Sought here is a crystal among 12 crystals of two elements with a maximum zone-centre phonon frequency without LO shift of 300 cm⁻¹, within 20 cm⁻¹. Values come from PBEsol in SIESTA, one candidate at a time. Earlier calculations give the mean nearest-neighbour distance of each candidate:

```json
[
  {"candidate": "VO2", "structure": "rutile", "mean nearest-neighbour distance (Å)": 1.91},
  {"candidate": "NbGa3", "structure": "I4/mmm", "mean nearest-neighbour distance (Å)": 2.68},
  {"candidate": "TiSb", "structure": "NiAs type", "mean nearest-neighbour distance (Å)": 2.79},
  {"candidate": "NiO", "structure": "P4_2/mmc", "mean nearest-neighbour distance (Å)": 1.87},
  {"candidate": "Cu2Mo", "structure": "P6/mmm", "mean nearest-neighbour distance (Å)": 2.44},
  {"candidate": "NaPb3", "structure": "Cu3Au type", "mean nearest-neighbour distance (Å)": 3.44},
  {"candidate": "NiAs2", "structure": "Pnnm", "mean nearest-neighbour distance (Å)": 2.34},
  {"candidate": "HfPt", "structure": "CsCl type", "mean nearest-neighbour distance (Å)": 2.85},
  {"candidate": "CdSe", "structure": "wurtzite", "mean nearest-neighbour distance (Å)": 2.64},
  {"candidate": "AgRu", "structure": "WC type", "mean nearest-neighbour distance (Å)": 2.71},
  {"candidate": "Sn4Pb", "structure": "I-4m2", "mean nearest-neighbour distance (Å)": 2.87},
  {"candidate": "YCd", "structure": "CsCl type", "mean nearest-neighbour distance (Å)": 3.17}
]
```

The choice is guided by earlier results for crystals of two elements: where the mean nearest-neighbour distance is larger, the maximum zone-centre phonon frequency without LO shift is mostly lower. For Sn4Pb, the first candidate, the maximum zone-centre phonon frequency without LO shift is 181 cm⁻¹. That is too low, so a crystal with a smaller mean nearest-neighbour distance is next: CdSe, whose mean nearest-neighbour distance is 2.64 Å. It gives 190 cm⁻¹. Too low. Turning to a smaller mean nearest-neighbour distance, the next candidate is NiAs2 (2.34 Å), which gives 297 cm⁻¹. With a result matching 300 cm⁻¹, this crystal is the one looked for. It took three runs.